Among 9 crystals of space group I4/mmm, which reaches a mean nearest-neighbour distance of 2.6875 Å to within 0.0300 Å? VASP 6.6.1 calculations with PBEsol, one candidate at a time, will tell. The candidates and their known mean atomic mass:

```
candidate   mean atomic mass (u)
NdZn2Si2                    66.2
LiHf2                      121.3
Rb2AgPdF6                   49.9
Nb4VN5                      49.3
MgPb2H6                     49.4
ZrHf2Ti2N5                  61.4
FeNi2                       57.7
Cu2Ir                      106.4
Zr2HfSe6                    92.8
```

In earlier results for crystals of space group I4/mmm, mean atomic masses and mean nearest-neighbour distances mostly rise together: a higher mean atomic mass, a larger mean nearest-neighbour distance. The selection follows this trend.

We start with FeNi2 and obtain 2.4636 Å.

The result is below the target. We move to a higher mean atomic mass and take NdZn2Si2 (66.2 u), which gives 2.5569 Å.

Since that is too low, Zr2HfSe6, with a higher mean atomic mass of 92.8 u, is next. Result: 2.8089 Å.

Outcome after three runs: no hit. The expected range for the mean atomic mass is 66.2 u to 92.8 u, and no candidate left untried lies in it. The value for Zr2HfSe6 came closest, at 2.8089 Å.